### Which biaxial strain in the (001) plane gives BaCaTi2O6 (Amm2) the wanted effective electron mass

To find the biaxial strain in the (001) plane at which the effective electron mass of BaCaTi2O6 (Amm2) is 0.76 mₑ, within 0.01 mₑ, I ran a series of calculations with PBE in SIESTA. I should add that I can only run the calculations at -1, 0, +1 and +2 % and at nothing in between.

My starting point was 0 %, and the result there was 0.78 mₑ. It was too high, and without a second point I had no idea which way to go, so I ran +2 % as well, giving 0.87 mₑ. The change went the wrong way, so I turned around and ran -1 %. That gave 0.76 mₑ. Since this lies within the tolerance, the search was complete after three runs.

Here are all the runs I just described, in the order I made them:

| strain (%) | electron mass (mₑ) |
|---|---|
| 0 | 0.78 |
| 2 | 0.87 |
| -1 | 0.76 |